The question is at which strain along [001] under uniaxial stress the density of NaFeAs (P4/nmm) reaches 4.731 g/cm³, within 0.005 g/cm³. We answer it with PET-OMat-S calculations in UPET. Only -2, -1, 0, +1 and +2 % are possible settings for a run here.

At −2 % the result is 4.752 g/cm³. We are too high at the moment. We know that stretching a crystal usually lowers its density. That points to 0 %, which gives 4.706 g/cm³. Fit a straight line to the last two results and the target lands at roughly −1.1 %. At −1 %, the nearest setting, we get 4.729 g/cm³. The result matches 4.731 g/cm³ within the tolerance, which ends the search after three runs.

The table below lists every run described above, in the order they were made.

| strain (%) | density (g/cm³) |
|---|---|
| −2 | 4.752 |
| 0 | 4.706 |
| −1 | 4.729 |